Problem: from 12 silicon-doped crystals, find a crystal with a substitution energy of 5.559 eV (tolerance 0.100 eV). The substitution energy is computed with PBEsol in the unnamed code for one candidate at a time. Earlier calculations give the following values of change in volume per atom for the candidates.

```
candidate	crystal structure	defect	change in volume (%)
GaInAs2	R3m	Si-doped, cell of 28 atoms	0.4
Th2Ga	I4/mcm	Si-doped, cell of 24 atoms	-0.3
AlPt3	I4/mcm	Si-doped, cell of 32 atoms	-0.1
AlGa7N8	Cm	Si-doped, cell of 48 atoms	3.1
AlGa3O6	Cm	Si-doped, cell of 30 atoms	0.6
FeNi3	Cu3Au type	Si-doped, cell of 32 atoms	0.3
HfTiGa4	I-4m2	Si-doped, cell of 24 atoms	-0.4
ZrAs	P6_3/mmc	Si-doped, cell of 32 atoms	-0.1
NbAl3	I4/mmm	Si-doped, cell of 36 atoms	-0.6
AlNi	CsCl type	Si-doped, cell of 32 atoms	1.2
Al4CoNi3	Im-3m	Si-doped, cell of 32 atoms	-0.6
CuIrGeS4	Imma	Si-doped, cell of 28 atoms	-1.1
```

For silicon-doped crystals, earlier results indicate that a larger change in volume per atom mostly goes with a higher substitution energy. The search uses this relation.

For Si-doped GaInAs2, chosen first, the result is 1.217 eV.

The value is too low. Moving to a larger change in volume per atom, we calculate Si-doped AlGa7N8, whose change in volume per atom is 3.1 %, and obtain 5.628 eV.

Since this value is within the tolerance of the target, the crystal is the one sought, found after two runs.